Calculations with PBE in GPAW are used to find the biaxial strain in the (010) plane at which InAgSn (Cm) has a volume per atom of 24.11 Å³. A deviation of up to 0.03 Å³ is accepted. The search is limited to the settings -2, -1, 0, +1 and +2 %, since runs are possible there and nowhere else.

At 0 %, the first value is 23.83 Å³.

So far the result is too low. It is known that stretching a crystal usually gives it more volume. This points to +2 % as the next setting, which gives 24.12 Å³.

This is within the tolerance. The search is complete.